## Locating the shear strain between [0001] and [1-100] at which LiFeS2 (P-3m1) attains a given mean nearest-neighbour distance

Calculations with LDA in VASP 6.6.1 are used to locate the shear strain between [0001] and [1-100] at which the mean nearest-neighbour distance of LiFeS2 (P-3m1) reaches 2.2974 Å to within 0.0010 Å. Runs are limited to 0, +1.8, +3.6 and +5.4 %, and no intermediate settings are available.

Starting at 0 %, we obtain 2.3142 Å. A value that is too high at the outermost setting leaves only one direction for the search. The next run therefore used +1.8 %, and the value obtained was 2.3056 Å. A straight line through the last two runs reaches the target at about +3.5 %. The nearest available setting is +3.6 %, which gives 2.2973 Å. The deviation from the target is now within the tolerance. In all, three runs were made.